Finding the pressure that gives Sr2ZrHfO6 (P4/mmm) a chosen lattice parameter c

At which pressure does the lattice parameter c of Sr2ZrHfO6 (P4/mmm) reach 8.1962 Å, within 0.0060 Å? Calculations with PET-MAD-S 1.6 in UPET answer this. Calculations are available only at the following settings: 0, 2, 4, 6 and 8 GPa.

A first run at 0 GPa yields 8.2596 Å. The value so far is too high. Since pressure usually shortens the lattice parameters, the next setting should lie on the side this indicates, so we try 4 GPa. It gives 8.1951 Å. The search therefore ends after two runs, since the result is within the tolerance.